The task is to find, among 10 crystals that contain indium, one with a band gap of 0.891 eV, to within 0.200 eV. Each candidate is calculated separately with mBJ in VASP. Before these calculations, the structures had been relaxed with another method, PBEsol. The following table gives the known mean atomic mass of every candidate.

| candidate | structure | mean atomic mass (u) |
|---|---|---|
| ScAl2InO6 | Cm | 31 |
| In4Te2SeS | Fmm2 | 103 |
| Zn2Al3InSe8 | C2 | 68 |
| InF3 | R-3c | 43 |
| NaLiIn4Ag2S8 | C2 | 60 |
| YAlInN3 | P2_1 | 45 |
| YSc3InN5 | Cm | 41 |
| AlGaInSb3 | P3m1 | 96 |
| InAlN2 | P3m1 | 42 |
| AlInSe3 | C2/m | 76 |

Earlier data on crystals that contain indium show a tendency that helps here. Those with a higher mean atomic mass mostly have a smaller band gap, and the next candidate is chosen accordingly. The first calculation, for InF3, gives a band gap of 7.854 eV. The value is too high. A higher mean atomic mass should help, so In4Te2SeS (103 u) is next. Its result is 0.000 eV. A linear estimate from the last two results places the target near a mean atomic mass of 96 u. The closest remaining candidate is AlGaInSb3, at 96 u. It gives 0.511 eV. That is too low, so the next candidate has a lower mean atomic mass: AlInSe3, with 76 u. It gives 0.968 eV. This is close enough to 0.891 eV, so this crystal is the answer to the search.